**Finding the biaxial strain in the (001) plane at which Al2GaIn3Sb6 (P-4m2) has the wanted in-plane stress**

We want to find the biaxial strain in the (001) plane at which the in-plane stress of Al2GaIn3Sb6 (P-4m2) comes to -1.16 GPa, to within 0.10 GPa, using MACE-MPA-0 calculations in MACE 0.3.16. Only the settings -2, -1, +1 and +2 % are available for runs.

Our first calculation was done at -1 %. It gives -0.56 GPa. Our current value was too high. Physics helps here: more stretching needs more tensile stress. That fixes the side of the next setting, -2 %, and the run there gave -1.14 GPa. This is within the tolerance. The search ends at -2 %, with -1.14 GPa, after two runs in total.